The goal is to find, among 11 crystals that contain selenium, one with a minimum direct gap of 0.8 eV to within 0.1 eV. We compute the minimum direct gap candidate by candidate, using PBE+D3(BJ) in the unnamed plane-wave code.

We can write down the volume per atom for each candidate, since earlier calculations already give it:

\begin{tabular}{lr}
\hline
candidate & volume per atom (Å³) \\
\hline
ZrSn2SeS5 (P3m1) & 22.81 \\
LiH3Se3C (Pna2\_1) & 20.08 \\
SbAsSe3 (Pnma) & 24.94 \\
AlGa2In3Se3S3 (Cm) & 25.20 \\
Bi3SbTe3Se3 (Pm) & 30.35 \\
In8Se5S3 (Pm) & 28.40 \\
Bi2SeO5 (Aem2) & 16.14 \\
W4SeS7 (P3m1) & 17.71 \\
GaIn3Se3S (P3m1) & 27.31 \\
Al4Se3S3 (P2/m) & 19.79 \\
BaSe2 (I4/mmm) & 31.93 \\
\hline
\end{tabular}

So for crystals that contain selenium, earlier results say the volume per atom and the minimum direct gap mostly move in opposite directions. A larger volume per atom tends to mean a smaller minimum direct gap, and we pick on that basis.

The search opens with W4SeS7, with a minimum direct gap of 1.4 eV. That is too high, so a crystal with a larger volume per atom comes next: ZrSn2SeS5, with a volume per atom of 22.81 Å³. It gives 1.1 eV. Drawing a straight line through these two points, the target falls near a volume per atom of 27.91 Å³. Closest among the remaining crystals is In8Se5S3 (28.40 Å³), which gives 0.5 eV. A linear estimate from the last two results suggests a volume per atom of roughly 25.60 Å³. The nearest remaining candidate is AlGa2In3Se3S3, with 25.20 Å³, and it gives 0.8 eV. This is the crystal that meets 0.8 eV, and we stop.